This study searches 17 films that contain zirconium for a density of states near the Fermi level of 0.788 states/eV per atom within 0.040 states/eV per atom. Each candidate is evaluated in turn with PBEsol as implemented in VASP.

The table below gives the mean nearest-neighbour distance of each candidate, taken from previous calculations.

```
candidate	crystal structure	film	mean nearest-neighbour distance (Å)
ZrMoP(10-10)	P-62m	17.9 Å	2.554
ZrPt(001)	–	8 Å, Pt at the surface	2.681
ZrN(001)	rock salt	15.9 Å	2.234
ZrVC2(11-20)	R-3m	7.8 Å	2.058
ZrHfN2(010)	C2/m	6.3 Å	2.128
Zr2Ni(101)	I4/mcm	4.0 Å	2.493
ZrMoP2(010)	Imm2	6.8 Å	2.487
LiZrSiAs(100)	P4/nmm	7.3 Å	2.514
ZrHf2CN2(110)	I4mm	6.8 Å	2.211
ZrTi2(11-20)	P-6m2	9.4 Å	2.740
ZrHf3CN(010)	Amm2	11.3 Å	2.215
Zr2TaC3(001)	I4/mmm	13.8 Å	2.210
Zr3Hf3SiC2N3(010)	Cm	5.0 Å	2.145
ZrPtSi2(010)	Pmc2_1	6.9 Å	2.506
Zr2HfN3(10-10)	P-3m1	5.5 Å	2.073
Zr2NbN3(10-10)	P-3m1	8.3 Å	2.117
Zr2NiPt(010)	Amm2	5.1 Å	2.637
```

Earlier results for films that contain zirconium indicate that those with a larger mean nearest-neighbour distance mostly also have a higher density of states near the Fermi level, and this trend guides the choice of candidates.

Zr2HfN3(10-10) is calculated first and gives 0.501 states/eV per atom. With the value too low, a larger mean nearest-neighbour distance is sought, and ZrN(001) (2.234 Å) is selected. It returns 0.339 states/eV per atom. For ZrN(001), the value departed from the target rather than approaching it, which shows that the mean nearest-neighbour distance is not the sole factor. Further candidates are considered. With the value too low, a larger mean nearest-neighbour distance is sought, and ZrMoP(10-10) (2.554 Å) is selected. It returns 0.515 states/eV per atom. Since the result lies below the target, the next candidate should have a larger mean nearest-neighbour distance. The choice is ZrTi2(11-20) (2.740 Å), giving 1.551 states/eV per atom. A straight line through the last two results places the target at a mean nearest-neighbour distance of about 2.603 Å. Of the remaining candidates, Zr2NiPt(010) (2.637 Å) comes closest and gives 0.767 states/eV per atom. Agreement with 0.788 states/eV per atom is achieved within the tolerance, identifying this crystal as the one sought.